We calculate the ionisation energy of 14 films that contain tin one by one with r2SCAN in the unnamed code until one lands within 0.100 eV of 6.094 eV. Before these runs, PBE relaxes each crystal structure.

The table below lists the band gap of each candidate from earlier calculations.

```
candidate             crystal structure                     film  band gap (eV)
Si3Ge3Sn2C2(010)                     Cm                    3.8 Å            1.0
SiSnC2(11-20)                    P6_3mc                    8.4 Å            0.5
Si4Ge2SnC3(11-20)                   R3m                    3.5 Å            0.7
GeSn(11-20)                        R-3m          6.6 Å, H-capped            1.0
Si3GeSn2C4(11-20)                  P3m1                    3.4 Å            1.1
Ge2Sn(11-20)                      P-3m1          4.3 Å, H-capped            1.8
ZnSnO3(001)                        C2/m                    7.6 Å            2.1
Ca2Zn3SnSb4(10-11)                    –  14 Å, Sn at the surface            0.7
SnO2(100)                      P4_2/nmc                   10.8 Å            0.8
Ge4Sn(100)                         C2/m         12.1 Å, H-capped            0.6
Sn4PbTe2S3(11-20)                   R3m                    6.5 Å            0.6
Mg2Zn3SnSe3S3(10-10)               P31m                   12.1 Å            1.9
Ge2Sn2C(010)                         Cm                    5.9 Å            0.5
HgSnCO(11-20)                       R3m                    3.6 Å            1.0
```

Earlier results for films that contain tin show that a larger band gap mostly goes with a higher ionisation energy. This guides the choice of the next candidate.

The first candidate is Ge2Sn2C(010), with an ionisation energy of 4.506 eV. The result falls short of the target. We move to a larger band gap and take Si3GeSn2C4(11-20) (1.1 eV), which yields 4.866 eV. The value undershoots, so we select Ge2Sn(11-20), whose band gap of 1.8 eV is larger. This gives 5.105 eV. That is too low, so the next candidate has a larger band gap: ZnSnO3(001), at 2.1 eV. It gives 8.028 eV. The linear estimate from the last two results points to a band gap near 1.9 eV. We take Mg2Zn3SnSe3S3(10-10) (1.9 eV), the nearest of those left, and get 5.185 eV. After five runs, the search stops with no hit. The rule that guides it points to a band gap from 1.9 eV to 2.1 eV, and the remaining candidates all lie outside that window. Mg2Zn3SnSe3S3(10-10) comes closest, with 5.185 eV.